The search here runs through 14 crystals of space group P3m1, looking for a band gap of 1.093 eV within 0.060 eV. Each candidate is calculated in turn with LDA, using CP2K. These values rest on structures that had already been relaxed with a different method, r2SCAN. The mean atomic mass of every candidate is already known and is listed below.

<table>
<tr><th>candidate</th><th>mean atomic mass (u)</th></tr>
<tr><td>GaIn5Sb6</td><td>114.5</td></tr>
<tr><td>GaIn5As6</td><td>91.1</td></tr>
<tr><td>Si11Ge</td><td>31.8</td></tr>
<tr><td>Al5InN6</td><td>27.8</td></tr>
<tr><td>Si5Ge7</td><td>54.1</td></tr>
<tr><td>Zn3Pb3TeS5</td><td>92.1</td></tr>
<tr><td>InAgSe2</td><td>95.2</td></tr>
<tr><td>SiC</td><td>20.0</td></tr>
<tr><td>GaIn5N6</td><td>60.7</td></tr>
<tr><td>CdCu7O8</td><td>42.8</td></tr>
<tr><td>Cd4TeSeS2</td><td>90.0</td></tr>
<tr><td>GaIn5P6</td><td>69.1</td></tr>
<tr><td>CdS</td><td>72.2</td></tr>
<tr><td>MnZnS2</td><td>46.1</td></tr>
</table>

Among crystals of space group P3m1, a higher mean atomic mass has mostly gone together with a smaller band gap in earlier results, and that pattern guides the search.

The search starts with Si5Ge7, which gives 0.159 eV.

Below the target, then. Next in line is SiC, chosen for its lower mean atomic mass of 20.0 u, and it gives 2.004 eV.

Joining the last two results with a straight line points to a mean atomic mass of roughly 36.8 u. That makes Si11Ge, with 31.8 u, the next choice. It returns 0.372 eV.

Going by a straight line through the last two results, the target should sit at a mean atomic mass of about 26.6 u. Next comes Al5InN6 (27.8 u), giving 1.542 eV.

In the end, no crystal turned up. Between 27.8 u and 31.8 u is where the mean atomic mass of the sought crystal ought to fall, according to both the rule behind the search and the values obtained so far, but every candidate not yet tried lies outside that band. The best near miss was Al5InN6, at 1.542 eV.